A target density of states near the Fermi level among films with (110) faces that contain silicon

Let's search 16 films with (110) faces that contain silicon for one whose density of states near the Fermi level comes to 0.48 states/eV per atom, within 0.05 states/eV per atom, calculating one candidate at a time with PBE in SIESTA.

Here is the mean nearest-neighbour distance for every candidate, taken from earlier calculations:

```
candidate        crystal structure                     film  mean nearest-neighbour distance (Å)
AlNi2Si(110)                     –   8 Å, Si at the surface                                 2.45
Co3Pt2Si(110)                    –  11 Å, Si at the surface                                 2.55
Hf2CoPtSi2(110)                  –   8 Å, Pt at the surface                                 2.43
CoNiPt2Si4(110)                  –   9 Å, Co at the surface                                 2.34
NiPt2RuSi4(110)                  –   9 Å, Ru at the surface                                 2.36
LaTiSi2(110)                Pmn2_1                   10.1 Å                                 2.60
Hf2CoNiSi2(110)                  –   8 Å, Ni at the surface                                 2.40
NiIrSi2(110)                Pmc2_1                    8.7 Å                                 2.33
NiPt2IrSi4(110)                  –   9 Å, Ir at the surface                                 2.36
Ni2SiGe(110)                  Pmm2                    4.6 Å                                 2.36
Si2C(110)                     Imma                    5.1 Å                                 1.84
HgRu2Si(110)                P4/mmm                    4.1 Å                                 2.58
NiSi(110)                     Pnma                    8.4 Å                                 2.25
NiPtSi2(110)                     –   9 Å, Ni at the surface                                 2.35
Al3Ru5Si2(110)                   –  11 Å, Si at the surface                                 2.55
HfCoSi(110)                      –   8 Å, Co at the surface                                 2.38
```

Going by earlier results for films with (110) faces that contain silicon, those whose mean nearest-neighbour distance is larger mostly have a density of states near the Fermi level that is higher. That steers the next pick.

We start with Si2C(110), whose density of states near the Fermi level comes out as 0.11 states/eV per atom.

Below the target. Next is NiSi(110), whose mean nearest-neighbour distance is larger at 2.25 Å, giving 0.35 states/eV per atom.

From a straight line through the last two results, we'd want a mean nearest-neighbour distance around 2.47 Å. That points to AlNi2Si(110) (2.45 Å), with a result of 0.47 states/eV per atom.

This is the crystal that meets 0.48 states/eV per atom, and we stop.